### A crystal of the required maximum zone-centre phonon frequency without LO shift among crystals that contain zinc

We searched among 11 crystals that contain zinc for one with a maximum zone-centre phonon frequency without LO shift of 528 cm⁻¹, within 10 cm⁻¹, calculating the maximum zone-centre phonon frequency without LO shift of one candidate at a time with PBEsol in VASP. Earlier calculations had given the volume per atom for every candidate. These values are collected in the following table.

```
candidate       structure  volume per atom (Å³)
ZnAgPS4               I-4                 21.37
Zn4TeSe2S            P3m1                 22.93
ZnAlGa               P4mm                 16.91
Mg4ZnCdO6            P2/m                 10.06
Zn2C         antifluorite                 11.30
MgZn3Se2S2           P3m1                 21.62
Mg4ZnO5              I4/m                  9.41
Zn4TeSeS2            Pmm2                 22.04
Zn2Cd4Se3S3          P3m1                 24.53
ZnCd2Te3            I-4m2                 32.03
KZnSb              P4/nmm                 28.08
```

Earlier data on crystals that contain zinc showed a larger volume per atom mostly paired with a lower maximum zone-centre phonon frequency without LO shift. The next candidate was chosen with this in mind.

1. A first run was made for MgZn3Se2S2, giving 363 cm⁻¹.
2. Since the value was below the target, the search moved to a smaller volume per atom with Zn2C, at 11.30 Å³, which gave 260 cm⁻¹.
3. The rule of thumb failed for Zn2C, whose result moved away from the target. Since volume per atom evidently did not settle the matter alone, we carried on. Since the value was below the target, the search moved to a smaller volume per atom with Mg4ZnO5, at 9.41 Å³, which gave 522 cm⁻¹.

This crystal met the target within the tolerance, and the search ended after three runs.